The task is to pick, from 12 crystals that contain aluminium, a crystal whose band gap is 1.45 eV, within 0.10 eV. The band gap is computed with PBE in CP2K 2026.2, one candidate after another. Here is the formation energy for each candidate, taken from earlier calculations:

```
candidate,formation energy (eV/atom)
Al6Ni4CuPt (Pm),-0.63
InAlSb2 (Ima2),-0.15
Sc2Al2Sn (P4/mbm),-0.41
Li3AlGa2O6 (C2/m),-2.20
LaLuAl2O6 (P-3m1),-3.08
Sc3AlGa4S12 (R3),-1.05
AlGaBN3 (C222_1),-0.84
AlGa3InP5 (Imm2),-0.46
ScAlCu2O4 (P2/m),-2.16
Zr2TiAl (R-3m),-0.18
Ti6AlN7 (C2/m),-1.69
Al8As7P (Pm),-0.50
```

Earlier results show that, for crystals that contain aluminium, those with a higher formation energy mostly have a smaller band gap. The choice of candidates follows this.

For the first calculation I took AlGaBN3. The result is 3.02 eV.

Too high, so the next choice is InAlSb2, whose formation energy is higher at -0.15 eV/atom. The result is 0.24 eV.

A straight line through the last two results puts the target at a formation energy of about -0.45 eV/atom. Of the remaining candidates, AlGa3InP5 is closest, at -0.46 eV/atom, and it gives 1.36 eV.

This crystal matches the target within tolerance, which ends the search.